Target minimum direct gap of AlBiO3 (R3m): scan over biaxial strain in the (0001) plane

Calculations with PBEsol in Quantum ESPRESSO 7.5 were run for AlBiO3 (R3m) to find the biaxial strain in the (0001) plane giving a minimum direct gap of 2.765 eV, within 0.008 eV. The available settings were -2.4, -1.2, 0, +1.2 and +2.4 %, and no runs were made at other values.

The first run, at 0 %, gave 2.804 eV. The value was above the target. Since a single run gave no direction, we tried -1.2 % next, which gave 2.763 eV. This met the requirement, and no further runs were made.